## Which of the crystals of three elements reaches the wanted bulk modulus

The aim here is to find which of 11 crystals of three elements has a bulk modulus of 126.8 GPa within 4.0 GPa, calculating the bulk modulus with MACE-MPA-0+D3(BJ) in MACE 0.3.16 for one candidate at a time.

The table below lists the mean nearest-neighbour distance of each candidate, as known from earlier calculations.

```json
[
  {"candidate": "B2PN", "structure": "P-6m2", "mean nearest-neighbour distance (Å)": 1.6542},
  {"candidate": "CdHgS2", "structure": "Cm", "mean nearest-neighbour distance (Å)": 2.5496},
  {"candidate": "Y5GaN6", "structure": "P-6m2", "mean nearest-neighbour distance (Å)": 2.2504},
  {"candidate": "Mg4ZnO5", "structure": "C2/m", "mean nearest-neighbour distance (Å)": 2.1030},
  {"candidate": "WMo3S8", "structure": "Pmm2", "mean nearest-neighbour distance (Å)": 2.4066},
  {"candidate": "GaAlSb2", "structure": "P3m1", "mean nearest-neighbour distance (Å)": 2.6540},
  {"candidate": "YScN2", "structure": "P-4m2", "mean nearest-neighbour distance (Å)": 2.1603},
  {"candidate": "Ba3SrO8", "structure": "Immm", "mean nearest-neighbour distance (Å)": 1.8778},
  {"candidate": "La5YO9", "structure": "P3m1", "mean nearest-neighbour distance (Å)": 2.3916},
  {"candidate": "YSiTe3", "structure": "P-31m", "mean nearest-neighbour distance (Å)": 2.5997},
  {"candidate": "TaNb2P3", "structure": "Cm", "mean nearest-neighbour distance (Å)": 2.4864}
]
```

For crystals of three elements, previous results indicate that the bulk modulus is mostly lower when the mean nearest-neighbour distance is larger, and the search made use of this.

The search begins with CdHgS2, which gives a bulk modulus of 56.3 GPa. Being too low, the result leads to Y5GaN6, a candidate with a smaller mean nearest-neighbour distance of 2.2504 Å. Its calculation gives 117.0 GPa. A linear estimate based on the last two results suggests a mean nearest-neighbour distance of about 2.2021 Å. The nearest remaining candidate is YScN2, at 2.1603 Å, with a result of 125.5 GPa. This is the crystal the search was looking for, so no further candidates were examined.